Finding the strain along [1-100] under uniaxial stress at which TaVN2 (P-6) reaches a target volume per atom

Which strain along [1-100] under uniaxial stress gives TaVN2 (P-6) a volume per atom of 10.28 Å³? We accept results within 0.01 Å³. The calculations use VASP 6.6.1 with r2SCAN. The choice is limited to -0.75, 0, +0.75 and +1.5 %. A run at a setting in between is not possible.

The first setting is +1.5 %. It gives 10.39 Å³. The last run gives a value that is too high. The next setting follows from the fact that stretching a crystal usually gives it more volume. It is 0 %, and it gives 10.31 Å³. A straight line through the last two runs reaches the target at about -0.56 %. The nearest available setting is -0.75 %. It gives 10.28 Å³. We have reached the target. The setting is -0.75 %, and the value is 10.28 Å³.